Suppose we need the band gap of Zn2CdHgS4 (P3m1) to be 0.838 eV, within 0.005 eV. We find the biaxial strain in the (0001) plane that achieves this by calculating with r2SCAN in Quantum ESPRESSO at one setting after another. The structures themselves come from an earlier relaxation with PBE, not from the method used for the properties. Runs were not possible at arbitrary settings. We could use -3, -2, -1 and 0 % and no others.

The first run, at 0 %, gives 0.940 eV.

With the starting setting at one extreme and its result too high, the remaining options all lay in one direction. Following that direction, -1 % was run next and gave 0.919 eV.

Since the last step helped but did not reach the target, we take -2 %, further along, and get 0.886 eV.

Assuming the result changes linearly through the last two runs, the target lies at about -3.5 %. Using the nearest possible setting, -3 %, we obtain 0.841 eV.

That is close enough to the target of 0.838 eV, and no further runs were needed. In total the search took four runs.